The task is to find which of 14 crystals that contain nickel reaches a density of 4.9 g/cm³ ±0.3 g/cm³. Candidates are run one by one with PBE in the unnamed plane-wave code.

For all candidates the mean atomic mass is known already:

```
candidate       structure  mean atomic mass (u)
NiRuSiGe               Pm                 65.12
FeNiH4               Cmmm                 19.76
VNi2Sn            Heusler                 71.76
NbNiMo2           Heusler                 85.87
GaNi5Hg4             P4/m                116.55
Ni3Pd2Pt2IrSi4         Pm                 90.30
In4Ni6AuPd           Pmm2                 92.90
Ni3Pt2               C2/m                113.25
Ti2NiRuSi2         P2_1/m                 51.94
Zr2TiNiSi4             Pm                 50.17
Ni3PtGe4               Pm                 82.71
FeNi5O6              C2/m                 37.11
Ni4SiGe             P-6m2                 55.91
CoNi2B3              Cmcm                 34.79
```

Going by past results for crystals that contain nickel, those with a higher mean atomic mass mostly show a higher density, and the candidate is chosen accordingly. I started with Ni3PtGe4. Its density comes out as 9.4 g/cm³. Too high. A lower mean atomic mass should help, so CoNi2B3 (34.79 u) comes next and yields 7.2 g/cm³. Above the target. A lower mean atomic mass is tried with FeNiH4 (19.76 u), which gives 5.0 g/cm³. That is the one, so no further candidates need to be checked.